At which share of Ti replaced by Nb does the maximum zone-centre vibration frequency of TiB2 (P6/mmm) reach 852.26 cm⁻¹, within 5.00 cm⁻¹? To answer this I ran calculations with PBEsol in VASP. Only the settings 0, 33.3, 66.7 and 100 % can be run, and no values in between.

A first run at 0 % gave a value of 911.71 cm⁻¹. With the extreme setting of the first run giving too high a result, every remaining candidate lay on a single side of it. Of these, 66.7 % was tried next, and the calculation returned 849.75 cm⁻¹. With this result the target is met within the tolerance, after two runs. If one interpolates between the runs, a value of exactly 852.26 cm⁻¹ corresponds to about 64.0 %.